The question is at which thickness of a film with (001) faces the work function of AlAu2 (I4/mmm) reaches 4.891 eV, within 0.009 eV. We answer it with PBEsol calculations in the unnamed code. Any run has to use one of 4.4, 8.8, 13.1 and 17.5 Å. Settings in between are not available.

Run one, at 8.8 Å: 4.817 eV.

Too low, and with a single point the direction is unclear. A second run at 4.4 Å gives 4.775 eV.

That made it worse. Going the other way, to 13.1 Å, gives 4.889 eV.

That is within the tolerance, so the search stops here.

Laid out in one table, in the order they were done, the runs look like this:

| thickness (Å) | work function (eV) |
|---|---|
| 8.8 | 4.817 |
| 4.4 | 4.775 |
| 13.1 | 4.889 |